We wish to identify which of 13 crystals of four elements comes within 0.30 g/cm³ of a density of 6.21 g/cm³. Each candidate is calculated separately in VASP with PBEsol.

We already know the mean atomic mass of all candidates. It is listed below.

| candidate | mean atomic mass (u) |
|---|---|
| GePbB2C (Ima2) | 63 |
| AlGaIn4N6 (Cm) | 53 |
| ErCoCuB2 (I-4m2) | 62 |
| Li2NbSbO6 (P4/m) | 32 |
| FeCo2WP2 (Pmn2_1) | 70 |
| Cd8Te3Se4S (P3m1) | 102 |
| Lu2MoN2O2 (P-6m2) | 72 |
| MgZnAsF (P3m1) | 46 |
| ZrHfNbN3 (P3m1) | 67 |
| MgAl4GeN6 (Cm) | 24 |
| Sc2In2N3F3 (C2) | 42 |
| HfWSi2Ge2 (C2) | 94 |
| GaAgSeS (Pm) | 72 |

Within crystals of four elements, earlier results show that the density is mostly higher when the mean atomic mass is higher. This observation guides the choice that follows. For the first run we choose MgAl4GeN6, and obtain 3.67 g/cm³. Since the value is too low, the next candidate should have a higher mean atomic mass. We take Sc2In2N3F3 (42 u) and find 5.16 g/cm³. If we draw a straight line through the last two results, we expect the target near a mean atomic mass of 55 u. The closest remaining crystal is AlGaIn4N6 (53 u), which yields 6.40 g/cm³. With this result we have found the crystal we were looking for, and no further candidates need to be examined.